Calculations with PBEsol in Quantum ESPRESSO 7.5 are used to find out at which share of S replaced by Se the lattice parameter a of TaCu3S4 (P-43m) equals 5.574 Å, to within 0.008 Å. Calculations are possible at 0, 25, 50, 75 and 100 %. Settings in between these values are not covered.

A first run is made at 75 %. It gives 5.541 Å. The result lies below the target. With only one run, the direction is not yet known, so the next run is placed at 25 %. It gives 5.461 Å. From the last two runs, a linear estimate puts the target at about 96 %. The run is made at 100 %, the nearest available setting, and gives 5.579 Å. That is close enough to the target of 5.574 Å, and the search stops after three runs.